At which biaxial strain in the (0001) plane does the density of AlCuO2 (R-3m) reach 5.214 g/cm³, within 0.007 g/cm³? Calculations with rigid-ion Morse in LAMMPS answer this. For this question the available settings are -0.5, 0, +0.5 and +1 %, and the answer must be drawn from among them.

A first calculation at +0.5 % yields 5.122 g/cm³. It helps here to recall that stretching a crystal usually lowers its density. The value obtained so far is too low, so the next run uses −0.5 %, on the side this indicates, and yields 5.218 g/cm³. The target of 5.214 g/cm³ is thus met within the tolerance, and the search ends. An interpolation between the runs places the exact value of 5.214 g/cm³ at about −0.458 %.